The aim here is to find the biaxial strain in the (0001) plane at which CdSe (wurtzite) attains a density of 5.860 g/cm³, to within 0.010 g/cm³. The answer comes from calculations with bond-order, run in LAMMPS. Within this study, a crystal can be computed at -1.6, -0.8, 0, +0.8 and +1.6 % only.

The first run, at 0 %, gives 5.754 g/cm³.

It is well established that stretching a crystal usually lowers its density. As the current result was too low, the setting −1.6 % was the sensible next choice, and it returned 5.864 g/cm³.

The value is acceptably close to 5.860 g/cm³, and no further runs are required.

An interpolation between the calculated points places the exact value of 5.860 g/cm³ near −1.542 %.